VCrPt4 (C2/m): setting maximum atomic spin moment by thickness of a film with (100) faces

At which thickness of a film with (100) faces does VCrPt4 (C2/m) reach a maximum atomic spin moment of 3.049 μB, within 0.002 μB? Runs with PBE in VASP answer this. We can compute at 4.2, 8.4, 12.6 and 16.8 Å, and at no setting in between.

Starting at 4.2 Å: 3.207 μB.

Starting at an end of the range gave a value that was too high. That leaves settings on one side only. The next run uses 12.6 Å and gives 3.049 μB. That meets the target of 3.049 μB within tolerance. Search closed after two runs.